**Finding the biaxial strain in the (0001) plane that gives W2TeSe3 (P3m1) a chosen mean nearest-neighbour distance**

The biaxial strain in the (0001) plane is adjusted until the mean nearest-neighbour distance of W2TeSe3 (P3m1) lies within 0.0020 Å of 2.5342 Å. Each run uses LDA as implemented in VASP. The available runs cover the settings -3, -1.5, 0, +1.5 and +3 %. No other setting can be run.

Starting at 0 %, the calculation returns 2.5506 Å.

The value obtained so far was too high. It is known that stretching a crystal usually moves its atoms apart. The next run therefore used -3 %, on the side this points to. It gave 2.5352 Å. The target of 2.5342 Å is met at -3 %, where the result is 2.5352 Å.